The task is to find out at which pressure the mean nearest-neighbour distance of ScTaNb2Mn2 (Imm2) equals 2.6059 Å, within 0.0030 Å, using calculations with PBEsol in VASP 6.6.1. The available settings are 0, 5, 10 and 15 GPa, and runs can only be done at these values.

The first run, at 0 GPa, gives 2.6255 Å. So far the value is too high. Here some physics helps: pressure usually brings the atoms closer together. Following that, we try 10 GPa and get 2.5865 Å. Following a straight line through the last two runs, the target should be at about 5.0 GPa. So we try 5 GPa, the nearest available setting, and get 2.6052 Å. That is close enough to the target of 2.6059 Å, so the search stops here after three runs.